## Finding a crystal with a set band gap among crystals of space group Cm

Here the question was which of 9 crystals of space group Cm reaches a band gap of 2.409 eV, to within 0.200 eV. The candidates were done one after another with PBE0 in VASP. Before these calculations, the structures were relaxed with r2SCAN, which is a different method from the one used for the values here. For each candidate, the mean atomic mass is already known, as listed below.

```
candidate        mean atomic mass (u)
AlIn4As3P2                       77.3
MnCdTe2                         105.6
Sr4IBr7                          86.4
Sc3Al2InN6                       32.3
Hg2PbTe2Se                      157.1
AlGa6In5Sb9As3                   97.5
Al2Ga6In4Sb9As3                  93.8
ScAl3O6                          22.2
Zn5Se2S3                         58.1
```

Earlier results for crystals of space group Cm show that those with a higher mean atomic mass mostly have a smaller band gap. That gives a sensible way to choose which candidate to try.

The first candidate is Sr4IBr7, and its band gap comes out at 5.835 eV. The result is above the target. I therefore moved to a crystal with a higher mean atomic mass, namely MnCdTe2 (105.6 u), which gives 2.799 eV. This is more than the target, which points toward a higher mean atomic mass. Hg2PbTe2Se, with 157.1 u, gives 1.741 eV. So the search ends here with no hit. It is worth seeing how that conclusion is reached. The results and the guiding rule together say the wanted crystal should have a mean atomic mass between 105.6 u and 157.1 u, and when I checked the candidates we had not run yet, none of them fell between those values. The closest result was MnCdTe2's, at 2.799 eV.